I looked among 15 copper-doped crystals for a substitution energy of 1.82 eV, within 0.20 eV. The substitution energy was calculated for one candidate after another, with PET-OMat-S in UPET. For each candidate, the distance to the site's neighbours is already known from earlier calculations. I collect these values in the following table.

| candidate | crystal structure | defect | mean distance to neighbours (Å) |
|---|---|---|---|
| AlPt | P2_13 | Cu-doped, cell of 32 atoms | 2.65 |
| CdSe | wurtzite | Cu-doped, cell of 36 atoms | 2.47 |
| MgZnCdO3 | P2_1/m | Cu-doped, cell of 24 atoms | 2.25 |
| Mg3B2O6 | Pnnm | Cu-doped, cell of 44 atoms | 2.14 |
| Zr4Co7Si6 | Im-3m | Cu-doped, cell of 34 atoms | 2.62 |
| Al3Ni2 | P-3m1 | Cu-doped, cell of 45 atoms | 2.58 |
| TiCoNiSi6 | P3m1 | Cu-doped, cell of 36 atoms | 2.38 |
| NiMoSi | half-Heusler | Cu-doped, cell of 24 atoms | 2.45 |
| FeNiB2 | Amm2 | Cu-doped, cell of 24 atoms | 2.22 |
| Al4Ni3Rh | P4/mmm | Cu-doped, cell of 32 atoms | 2.52 |
| Co5NiS8 | F-43m | Cu-doped, cell of 56 atoms | 2.24 |
| CoNi3Si8 | Pmmm | Cu-doped, cell of 24 atoms | 2.40 |
| RuSb2 | Pnnm | Cu-doped, cell of 24 atoms | 2.69 |
| Ru | fcc | Cu-doped, cell of 27 atoms | 2.72 |
| Mg2SiGeO6 | R3 | Cu-doped, cell of 40 atoms | 2.18 |

For copper-doped crystals, earlier results indicate that a larger distance to the site's neighbours mostly goes with a smaller value of substitution energy, and I chose the candidates with this in mind.

My first calculation was for Cu-doped NiMoSi. The result is 1.45 eV. Too low, so I looked for a smaller distance to the site's neighbours and took Cu-doped CoNi3Si8 (2.40 Å). The result is 1.69 eV. I therefore take this crystal as the answer to the search, after two runs in total.